At what biaxial strain in the (100) plane does the density of KLaSi4 (Pmmm) come to 3.49 g/cm³, within 0.01 g/cm³? Calculations with MACE-MPA-0 in MACE answer this. Values exist only at 0, +1, +2 and +3 %, with no intermediate settings.

The first run, at +3 %, gives 3.45 g/cm³. The value so far is too low. Since stretching a crystal usually lowers its density, the next run uses +2 %, which gives 3.49 g/cm³. This is within the tolerance of the target, and the search ends.